Among 11 films with (100) faces that contain indium, we look for one whose density of states near the Fermi level equals 0.57 states/eV per atom, within 0.01 states/eV per atom, calculating one candidate after another with PBE in the unnamed code.

From earlier calculations, the mean nearest-neighbour distance of every candidate is already known:

```
candidate         crystal structure                    film  mean nearest-neighbour distance (Å)
InPd6Sn2Sb3(100)                  –  8 Å, Sn at the surface                                 2.72
Al4In2Cu3(100)                    –  9 Å, In at the surface                                 2.55
MgIn3(100)                   I4/mmm                   6.9 Å                                 3.24
In4CuAg(100)                   I422                  10.3 Å                                 2.78
GaIn5Pt3(100)                 I-4m2                   9.1 Å                                 2.70
AlIn2SbP2(100)                 I4mm                   7.4 Å                                 2.52
InPd2Sb(100)                   Pmma                   7.9 Å                                 2.71
InAu2Pd6Sb3(100)                  –  8 Å, Au at the surface                                 2.72
AlIn6(100)                     C2/m                   5.8 Å                                 3.13
Al2InPd6Sb3(100)                  –  8 Å, Al at the surface                                 2.66
In3Cu5O4(100)                    P2                   9.0 Å                                 1.97
```

Earlier results for films with (100) faces that contain indium show that those with a larger mean nearest-neighbour distance mostly have a higher density of states near the Fermi level. This guides the choice of the next candidate.

1. The first candidate is In3Cu5O4(100), with a density of states near the Fermi level of 0.07 states/eV per atom.
2. The result lies below the target. We move to a larger mean nearest-neighbour distance and take AlIn6(100) (3.13 Å), which yields 0.53 states/eV per atom.
3. From a straight line through the two latest points, the target lies at a mean nearest-neighbour distance of about 3.23 Å. Among the rest, MgIn3(100) with 3.24 Å is closest. It returns 0.57 states/eV per atom.

With this result, the crystal matches the target, and the search finishes.